**Strain along [010] under uniaxial stress and the mean nearest-neighbour distance of FeNiB2 (Pmc2_1)**

The search described here concerns the strain along [010] under uniaxial stress at which the mean nearest-neighbour distance of FeNiB2 (Pmc2_1) attains 1.961 Å, allowing a deviation of 0.001 Å. It relies on calculations with PBEsol, run in VASP. Calculations can be performed only at the following settings: -1.6, -0.8, 0, +0.8 and +1.6 %.

An initial calculation at 0 % yields 1.950 Å. The result so far is too low. The relation that stretching a crystal usually moves its atoms apart determines the side on which the search continues, and the calculation at +1.6 % yields 1.961 Å. This agrees with the target within the tolerance, so no further calculation is required.